Picking one of the crystals that contain molybdenum by its minimum direct gap

Using TPSS in VASP 6.6.1, I went through 12 crystals that contain molybdenum one at a time to find one with a minimum direct gap of 1.74 eV, allowing 0.04 eV. Before these runs, the structures had already been relaxed with PBE+D3(BJ).

For every candidate the mean atomic mass was already available, as listed below.

| candidate | mean atomic mass (u) |
|---|---|
| MoSeS (P6_3mc) | 68.99 |
| Mo2SeS3 (Imm2) | 61.18 |
| WMoS4 (P-6m2) | 68.01 |
| MoS2 (P6_3/mmc) | 53.36 |
| MoSe2 (R3m) | 84.63 |
| MoSe2 (P6_3/mmc) | 84.63 |
| MoSeS (P-6m2) | 68.99 |
| W3MoSe8 (Imm2) | 106.60 |
| CrMoO6 (Pm) | 30.49 |
| MoTeSe (P-6m2) | 100.84 |
| Mo2TeSe3 (Pmn2_1) | 92.74 |
| WMoSe2S2 (Cm) | 83.64 |

For crystals that contain molybdenum, a higher mean atomic mass had mostly gone with a smaller minimum direct gap in earlier results. I chose candidates with that in mind.

I started with MoSeS (P6_3mc), which gave 1.60 eV. The result was below the target, so the next candidate needed a lower mean atomic mass. I chose Mo2SeS3 (61.18 u), which gave 1.26 eV. The step to Mo2SeS3 led away from the target, against expectation, so the mean atomic mass did not tell the whole story. The search continued. Since the value was too low, I went for CrMoO6, with a lower mean atomic mass of 30.49 u. It came out at 2.37 eV. The last two points, on a straight line, pointed to a mean atomic mass of about 47.91 u. Among the remaining crystals, MoS2 with 53.36 u was closest. It gave 1.72 eV. That was within the tolerance of the target, so this crystal was the one I was looking for.